The task is to find, among 11 crystals of four elements, a crystal whose minimum direct gap is 3.31 eV. A deviation of 0.20 eV is allowed. The calculations use r2SCAN in the unnamed code, one crystal after another.

We already know the volume per atom of every candidate from earlier calculations. The values are as follows.

| candidate | volume per atom (Å³) |
|---|---|
| LaScSi2O7 (C2) | 12.755 |
| ZrHfGe2O8 (Cm) | 12.633 |
| CaAlGaSe4 (I-4) | 26.886 |
| InTlTeSe (Ima2) | 31.620 |
| Zn2BeTeSe2 (P3m1) | 22.677 |
| PtPb3Te2Se2 (Pm) | 30.740 |
| Al2GaInN4 (Pm) | 11.795 |
| Mg4Cu4AsP3 (P-43m) | 16.639 |
| Sr2HfTiO6 (Amm2) | 13.126 |
| LuCuSeS (I4_1md) | 20.395 |
| Mg2ZnSe2S (Cmc2_1) | 23.861 |

What do earlier results tell us? For crystals of four elements, the minimum direct gap is mostly smaller when the volume per atom is larger. We pick candidates with this in mind.

Start with InTlTeSe. Its minimum direct gap is 0.97 eV. The value falls short of the target. Next is LuCuSeS, with a smaller volume per atom, namely 20.395 Å³. The calculation gives 1.85 eV. The value is below the target. The next candidate should have a smaller volume per atom. We take Sr2HfTiO6, whose volume per atom is 13.126 Å³. The result is 3.44 eV. The search ends here, since this crystal is the one we looked for.